# Selecting from crystals of space group P4/mmm that contain nitrogen a crystal of given elastic constant C13

This section follows a search among 12 crystals of space group P4/mmm that contain nitrogen for an elastic constant C13 of 22.67 GPa, within 5.00 GPa, in which the candidates are calculated one at a time with PET-OMat-S in UPET. The volume per atom of each candidate is already known from earlier calculations and is listed in the following table.

```json
[
  {"candidate": "SmTi2AlN", "volume per atom (Å³)": 17.214},
  {"candidate": "LuAlN2", "volume per atom (Å³)": 11.424},
  {"candidate": "Mn6FePtN2", "volume per atom (Å³)": 11.517},
  {"candidate": "Mn6Cd2CN", "volume per atom (Å³)": 12.834},
  {"candidate": "NbAlCN", "volume per atom (Å³)": 10.421},
  {"candidate": "Zr2AsN", "volume per atom (Å³)": 16.613},
  {"candidate": "ZrHfCN", "volume per atom (Å³)": 12.342},
  {"candidate": "CsZn4AsN2", "volume per atom (Å³)": 18.047},
  {"candidate": "Mg6SbPN2", "volume per atom (Å³)": 15.733},
  {"candidate": "Sr6SbPN2", "volume per atom (Å³)": 27.363},
  {"candidate": "Ti2SnBrN3", "volume per atom (Å³)": 13.442},
  {"candidate": "InAlN2", "volume per atom (Å³)": 11.020}
]
```

Earlier results for crystals of space group P4/mmm that contain nitrogen show that those with a larger volume per atom mostly have a lower elastic constant C13. This guides the choice among the candidates. For the first candidate, Ti2SnBrN3, the elastic constant C13 is found to be 63.79 GPa. As the last result is too high, we move to CsZn4AsN2, whose volume per atom is larger at 18.047 Å³, and obtain 22.04 GPa. The value lies within the tolerance, so this is the crystal the search was meant to find.